**Screening crystals of four elements for a target minimum direct gap**

The aim is to find, among 14 crystals of four elements, a crystal whose minimum direct gap is 1.7 eV, to within 0.1 eV. Candidates are calculated one after the other using PBE in CP2K. All calculations start from structures that had already been relaxed with rVV10. For every candidate, the mean atomic mass is known in advance. Here it is:

| candidate | mean atomic mass (u) |
|---|---|
| Ge4SnTe4S (R3m) | 95.2 |
| ScTaPb2O6 (Pmm2) | 73.6 |
| TaPb2BiO6 (Pmm2) | 90.0 |
| Pt3SnSe4S4 (P2/m) | 95.7 |
| W3MoTeSe7 (Cm) | 110.7 |
| HfTi2Ge3O9 (P4mm) | 42.4 |
| Pt4SeS3O4 (P3m1) | 85.0 |
| TaSn2BiO6 (Pmm2) | 72.3 |
| Ge4PbTe4S (R3m) | 104.0 |
| WMo3Te3Se5 (P3m1) | 104.1 |
| Sr2TaBiO6 (Pmm2) | 66.1 |
| MgHfGe2O5 (P3m1) | 47.6 |
| LiCoH4O4 (P-1) | 13.4 |
| HfPtPbO4 (I4mm) | 92.1 |

For crystals of four elements, earlier results point to a simple pattern: the mean atomic mass and the minimum direct gap tend to move in opposite directions. A higher mean atomic mass mostly means a smaller minimum direct gap, and the choice follows from that.

The search starts with HfTi2Ge3O9, which gives 2.6 eV. That is too high, so the next candidate has a higher mean atomic mass: TaSn2BiO6, with 72.3 u. It gives 1.7 eV. This crystal is within the tolerance, and the search is complete.